**Adjusting strain along [001] under uniaxial stress to reach a set mean nearest-neighbour distance in MnFe2CoNi8 (P4/mmm)**

This search looked for the strain along [001] under uniaxial stress that brought the mean nearest-neighbour distance of MnFe2CoNi8 (P4/mmm) to 2.4811 Å, with a tolerance of 0.0010 Å, using PET-OMat-S in UPET. Calculations could be carried out only at -4.5, -3, -1.5 and 0 %.

Starting at 0 %, the calculated value was 2.4882 Å. The current value was too high, and stretching a crystal usually moves its atoms apart. Accordingly, −3 % was chosen as the next setting. Its run gave 2.4716 Å. A straight line through the last two runs reached the target at about −1.3 %. The nearest setting available was −1.5 %, which gave 2.4810 Å. The tolerance was met at this point, and the search ended.